## Protocol: setting the uniaxial stress of RbZn4As3 (P4/mmm) through the strain along [110] under uniaxial stress

At which strain along [110] under uniaxial stress does the uniaxial stress of RbZn4As3 (P4/mmm) reach 0.50 GPa, within 0.06 GPa? This is answered by calculations with PBEsol in GPAW. Calculations are available only at the following settings: -1.6, -0.8, +0.8 and +1.6 %.

We begin at −1.6 %, which yields −0.66 GPa. So far the result is too low. It is known that more stretching needs more tensile stress. The search therefore continues with +0.8 %, and the calculation returns 0.30 GPa.

The last two runs, joined by a straight line, point to roughly +1.30 %. The closest setting that can be used is +1.6 %, and it yields 0.62 GPa. Settings +0.8 % and +1.6 % are adjacent, and their results enclose the target of 0.50 GPa. Both miss it by more than the tolerance. The best available choice is +1.6 %, which gives 0.62 GPa. A straight line between the two points crosses the target near +1.30 %.